The question is which of 10 sheets that contain selenium reaches a minimum direct gap of 0.824 eV within 0.040 eV. Each candidate gets its own PBE+D3(BJ) calculation in GPAW 26.7.0.

Earlier calculations give the following mean nearest-neighbour distance for the candidates:

\begin{tabular}{lrr}
\hline
candidate & form & mean nearest-neighbour distance (Å) \\
\hline
ZrSe2 & 4 layers & 2.68 \\
Ga5InSe6 & 2 layers & 2.49 \\
Ga3SeS2 & 2 layers & 2.38 \\
InSbSe3 & 2 layers & 2.77 \\
WMoSe4 & 3 layers & 2.53 \\
SnSb2Te2Se2 & single layer & 2.92 \\
WSe2 & 5 layers & 2.53 \\
In2Se2S & single layer & 2.59 \\
W3Se2S4 & single layer & 2.44 \\
HfSeS & 5 layers & 2.58 \\
\hline
\end{tabular}

In earlier results for sheets that contain selenium, the mean nearest-neighbour distance and the minimum direct gap mostly move in opposite directions, with a larger mean nearest-neighbour distance usually meaning a smaller minimum direct gap. This guides my choice.

The first run, on Ga5InSe6, gives 1.418 eV. To bring the value down I go to a larger mean nearest-neighbour distance: ZrSe2 at 2.68 Å gives 1.019 eV. Drawing a straight line through the two most recent results, the target corresponds to a mean nearest-neighbour distance of roughly 2.77 Å. Of the candidates left, InSbSe3 (2.77 Å) is nearest, and its result is 0.823 eV. The result is close enough to 0.824 eV, which makes this the crystal I was after.